# A target formation energy among crystals that contain germanium

The question: which of 11 crystals that contain germanium has a formation energy of −2.741 eV/atom, within 0.060 eV/atom? We calculate the formation energy with PBEsol in GPAW 26.7.0, one candidate at a time.

We start from known values. Earlier calculations give the following volumes per atom:

\begin{tabular}{lrr}
\hline
candidate & structure & volume per atom (Å³) \\
\hline
Ge5Sn & P2/m & 24.797 \\
InGeB & P6\_3/mmc & 18.294 \\
Hf2SiGeO8 & Immm & 10.634 \\
Ge2Sn2TeSeS2 & P1 & 24.218 \\
AuGe2 & fluorite & 19.943 \\
Nb2GeC & P6\_3/mmc & 14.019 \\
In2CdGeSb4 & I-42m & 32.500 \\
IrRuSiGe & Pmn2\_1 & 14.100 \\
ZrHfSiGeS2 & P-4m2 & 16.735 \\
NbMnGe & P-62m & 14.111 \\
V2GeSn & P3m1 & 18.744 \\
\hline
\end{tabular}

For crystals that contain germanium, earlier results suggest a simple rule: a larger volume per atom mostly means a higher formation energy. We follow it here. The first candidate is AuGe2, and its formation energy comes out as 0.047 eV/atom. Above the target, so we choose Hf2SiGeO8, whose volume per atom of 10.634 Å³ is smaller, and obtain −2.757 eV/atom. This is the crystal we were looking for, found after two runs.